Sought is the one among 11 films that contain zinc whose band gap equals 1.8 eV within 0.1 eV. Each candidate is calculated in turn with r2SCAN using the unnamed code. For each candidate, earlier calculations provide the mean nearest-neighbour distance:

```
candidate           crystal structure                     film  mean nearest-neighbour distance (Å)
Zn3Ru(100)                     I4/mmm                    9.3 Å                                2.563
Zn2CdSe3(10-10)                P6_3mc                   10.6 Å                                2.454
Sr3Zn3Ag4Au11(100)                  –  11 Å, Ag at the surface                                2.784
MgZnSeS(11-20)                   P3m1                   12.1 Å                                2.378
ZnSiO3(11-20)                     R-3                    4.8 Å                                1.758
SrZn2Ag(110)                   P4/mmm                    4.9 Å                                2.814
Mg2Zn2SeS3(11-20)                P3m1                    7.9 Å                                2.335
ZnGaAgSe3(010)                     Cm                    6.0 Å                                2.409
BaZn2P2(100)                   I4/mmm                    7.9 Å                                2.532
Na2HfZnO4(010)                   C2/m                    7.8 Å                                2.076
ScZnGaO4(11-20)                   R3m                    8.2 Å                                1.927
```

Guiding the choice is a trend seen in earlier results for films that contain zinc: a larger mean nearest-neighbour distance mostly goes with a smaller band gap.

1. For BaZn2P2(100), the first candidate, the result is 0.6 eV.
2. This is too low, so a crystal with a smaller mean nearest-neighbour distance comes next: Mg2Zn2SeS3(11-20), whose mean nearest-neighbour distance is 2.335 Å. It gives 3.2 eV.
3. According to a straight line through the last two results, the target corresponds to a mean nearest-neighbour distance near 2.441 Å. Zn2CdSe3(10-10), whose mean nearest-neighbour distance of 2.454 Å is closest among those left, yields 1.8 eV.

With this crystal found, the search is complete after three runs.